# Controlling the uniaxial stress of MnI2 (C2/m) through the strain along [010] under uniaxial stress

The question addressed here was at which strain along [010] under uniaxial stress the uniaxial stress of MnI2 (C2/m) would equal 0.70 GPa to within 0.07 GPa. It was answered with rev-vdW-DF2 calculations in VASP. The grid of settings comprised -1.6, -0.8, +0.8 and +1.6 % only.

At -1.6 %, the initial calculation yielded -0.75 GPa. Because more stretching needs more tensile stress, and the result up to that point was too low, +0.8 % was chosen next. It gave 0.34 GPa. According to a linear estimate based on the last two runs, the target lay at about +1.59 %. The next run was therefore made at +1.6 %, giving 0.66 GPa. With this result inside the tolerance, the search ended.